### Which biaxial strain in the (001) plane sets the volume per atom of MgZn3O4 (Cc) to a given value

For MgZn3O4 (Cc), I searched for the biaxial strain in the (001) plane that gives a volume per atom of 11.984 Å³ within 0.020 Å³, using PET-OMat-S in UPET. There are no runs outside -3, -2, -1 and 0 %, so intermediate settings cannot be checked.

A first run at 0 % yields 12.359 Å³. The value so far is too high. Since stretching a crystal usually gives it more volume, the next setting to try is −2 %, which gives 12.113 Å³. A straight-line estimate through the last two runs gives about −3.0 %. Running the nearest setting, −3 %, yields 11.992 Å³. That is within the tolerance of the target, so the search stops here after three runs.